To identify the shear strain between [11-20] and [1-100] giving a mean nearest-neighbour distance of 2.275 Å (tolerance 0.001 Å) for LuSiO (R-3m), we performed B3LYP calculations in the unnamed code at several settings. Runs are available at 0, +1.12, +2.25 and +3.38 % and at no other settings.

The first run, at +1.12 %, gives 2.278 Å.

The value exceeds the target. To establish the direction of change, we ran a second calculation at 0 %, which yields 2.282 Å.

A linear estimate based on the last two points places the target near +2.0 %. We therefore ran at +2.25 %, the closest setting available, and obtained 2.275 Å.

This lies within the tolerance, and the search ends here.